Among 9 crystals of space group P3m1 that contain selenium, we look for one with an elastic constant C12 of 31 GPa ± 1 GPa. Candidates are calculated one by one with PET-MAD-S 1.6 in UPET.

The mean nearest-neighbour distance of each candidate is known from earlier calculations and listed below.

```
candidate     mean nearest-neighbour distance (Å)
Cu3SeS2                                     2.259
Hg2SeS                                      2.600
Cd2SeS                                      2.574
Zn2SeS                                      2.373
Cd2HgTe2Se                                  2.749
Hg4Te2SeS                                   2.697
ZnPbSe2                                     2.588
Zn3Hg3Te4Se2                                2.641
Zn5HgTe4Se2                                 2.575
```

For crystals of space group P3m1 that contain selenium, a larger mean nearest-neighbour distance has mostly gone with a lower elastic constant C12 in earlier results, and the choice follows this.

1. Cd2SeS is calculated first and gives 47 GPa.
2. Since the value is too high, the next candidate has a larger mean nearest-neighbour distance: Cd2HgTe2Se, with 2.749 Å. Result: 32 GPa.

With this result the target 31 GPa is met, and this crystal is the answer.